This section determines the biaxial strain in the (0001) plane that gives PdTe2 (CdI2 type) a strain normal to the plane of 1.51 %, within 0.30 %, from PET-MAD-S 1.6 calculations in UPET. The available settings are limited to -2.4, -1.2, +1.2 and +2.4 %.

Our starting point is −2.4 %, with a result of 3.34 %. The current value is too high. Since a crystal that is stretched in a plane usually gets thinner across it, the next run uses −1.2 % and gives 1.60 %. This lies within the tolerance of the target, and the search ends here.